Pressure as a means of setting the minimum direct gap of CaS (rock salt)

For CaS (rock salt), the pressure is sought that yields a minimum direct gap of 4.96 eV, with a tolerance of 0.01 eV. Answers are obtained from G0W0@PBE calculations carried out with VASP. All calculations were performed on structures previously relaxed at the PBEsol level. The available runs are restricted to settings of 0, 1, 2 and 3 GPa.

The first run, at 3 GPa, gives 4.83 eV. A result that is too low at the outermost setting leaves only one direction open. The subsequent run therefore used 2 GPa, for which the value was 4.87 eV.

A linear estimate from the last two runs gives about -0.2 GPa. The nearest setting that can be used is 0 GPa, yielding 4.96 eV. With this result inside the tolerance, the search is complete after three runs in total.